## Adjusting biaxial strain in the (001) plane to set the strain normal to the plane of Si13Ge3 (Cm)

For Si13Ge3 (Cm), the biaxial strain in the (001) plane giving a strain normal to the plane of -1.205 %, within 0.100 %, was sought. The runs used PET-OMAD-S in UPET 0.3.1. Runs were available for -1.6, -0.8, +0.8 and +1.6 %, and only for these.

Starting at -0.8 %, the calculation returned 0.629 %.

It is known that a crystal that is stretched in a plane usually gets thinner across it. With the value too high, +1.6 % was chosen next and gave -1.204 %.

With this the target of -1.205 % was met within the tolerance, and the search stopped.